I looked for a crystal among 11 crystals of three elements whose maximum zone-centre phonon frequency without LO shift is 640.69 cm⁻¹, allowing 20.00 cm⁻¹ either way, using MACE-MPA-0 in MACE on one candidate at a time.

Below are the candidates with their known mean atomic mass.

| candidate | structure | mean atomic mass (u) |
|---|---|---|
| NaBiO2 | C2/m | 66.0 |
| LiNbS3 | R-3c | 39.2 |
| Zn3Pt3Si2 | Pmmm | 104.7 |
| CaZrO3 | I4/mcm | 35.9 |
| Hf3TiS8 | Pmm2 | 70.0 |
| LuGaO3 | cubic perovskite | 58.5 |
| VNiPt | Imm2 | 101.6 |
| LiTbSi | half-Heusler | 64.7 |
| TiNb2N3 | P-3m1 | 45.9 |
| VCuS2 | P-3m1 | 44.7 |
| Ti2AlGa | P4/mmm | 48.1 |

Among crystals of three elements, a higher mean atomic mass has mostly gone with a lower maximum zone-centre phonon frequency without LO shift in earlier results, so I let that guide which candidate to try. The first candidate is VCuS2, and its maximum zone-centre phonon frequency without LO shift comes out as 306.69 cm⁻¹. The result is too low. Next is CaZrO3, whose mean atomic mass is lower at 35.9 u, and it gives 791.13 cm⁻¹. The last two results define a straight line that reaches the target at a mean atomic mass of about 38.6 u. Of the candidates not yet calculated, LiNbS3 (39.2 u) is closest, and its result is 382.67 cm⁻¹. The search did not reach 640.69 cm⁻¹. Based on what I have computed and on the rule behind the search, the mean atomic mass should be somewhere between 35.9 u and 39.2 u. None of the untested candidates lies in that range. My closest result is 791.13 cm⁻¹, which I obtained for CaZrO3.